## Which of the crystals that contain arsenic comes closest to the wanted formation energy

Which of 13 crystals that contain arsenic has a formation energy of -0.631 eV/atom, within 0.030 eV/atom? To find out, we calculate the formation energy for one candidate after another with LDA in CP2K.

For guidance, the table below gives the known mean atomic mass of each candidate.

| candidate | mean atomic mass (u) |
|---|---|
| Al7As2P3N2 (Cm) | 32.8 |
| KSnAs (P6_3mc) | 77.6 |
| Bi2AsSeCl (I-4m2) | 121.5 |
| Al3Ga4As7 (R3m) | 63.2 |
| Al2Ga3AsP4 (R3m) | 46.2 |
| Al5Sb4As (R3m) | 69.7 |
| In3BAs2P2 (Pmm2) | 70.9 |
| Al8AsP7 (R3m) | 31.7 |
| Al6SbAs4P (C222) | 51.2 |
| TiAsCl (P3m1) | 52.7 |
| GaInSbAs (P3m1) | 95.3 |
| As2Se2O (P4/nmm) | 64.8 |
| AlIn3As2P2 (Cmm2) | 72.9 |

Earlier results for crystals that contain arsenic show that those with a higher mean atomic mass mostly have a higher formation energy, and this guides which candidate to try next. Starting with In3BAs2P2, the formation energy is -0.016 eV/atom. That is too high, so a crystal with a lower mean atomic mass is next: Al8AsP7, whose mean atomic mass is 31.7 u. It gives -0.618 eV/atom. That matches the target of -0.631 eV/atom closely enough, and this crystal is the one the search was after.